I looked for the biaxial strain in the (0001) plane at which the minimum direct gap of SiC (wurtzite) reaches 3.969 eV, within 0.010 eV, by calculating it with LDA in FLEUR. All calculations used structures that had previously been relaxed with PBE. Only -1, -0.5, 0, +0.5 and +1 % can be used as settings.

The first run, at 0 %, gives 3.846 eV. This is below the target, and a single run does not show which way to go, so I made a second run at -1 %. It gives 3.976 eV. That is close enough to the target of 3.969 eV, and no further runs were needed.